# How to set the biaxial strain in the (001) plane so that AsTe (rock salt) reaches a chosen density

The question is at which biaxial strain in the (001) plane the density of AsTe (rock salt) reaches 6.37 g/cm³, within 0.01 g/cm³. I answered it with SevenNet-l3i5 calculations in SevenNet. Only the following settings are available for the runs: -1, -0.5, 0, +0.5 and +1 %.

At 0 % the result is 6.43 g/cm³. At this point the result is too high. The physics helps here: stretching a crystal usually lowers its density. So +1 % is the sensible next step, and it returns 6.32 g/cm³. A straight line through the last two runs reaches the target at about +0.55 %. The nearest available setting is +0.5 %, which gives 6.37 g/cm³. The result is within the tolerance around the target, which ends the search after three runs.